Calculations with MACE-MPA-0 in MACE, carried out for one candidate at a time, are used to find which of 9 crystals that contain zinc has a formation energy of −0.373 eV/atom within 0.050 eV/atom.

The table below lists the volume per atom of each candidate, taken from earlier calculations.

```
candidate          volume per atom (Å³)
MgZn2Cd2S5 (C2/m)                  18.6
ZnPt (P4/mmm)                      14.6
MgZn7O8 (Amm2)                     12.4
HfZn3 (I4/mmm)                     16.5
Ba2ZnBiAs (Ima2)                   35.0
MgZnSe2 (R3m)                      25.5
MgZn3Cd2O6 (Pm)                    11.6
ZnPbTeSe (P3m1)                    34.0
ZnBe3O4 (Pm)                        8.3
```

Earlier calculations on crystals that contain zinc indicate that volume per atom and formation energy mostly rise together: a larger volume per atom usually accompanies a higher formation energy. The candidates are chosen accordingly.

Calculated first, MgZnSe2 has a formation energy of −0.980 eV/atom. A result below the target calls for a crystal with a larger volume per atom. The next candidate, ZnPbTeSe (34.0 Å³), gives −0.402 eV/atom. This crystal thus meets the target of −0.373 eV/atom within the tolerance and ends the search after two runs.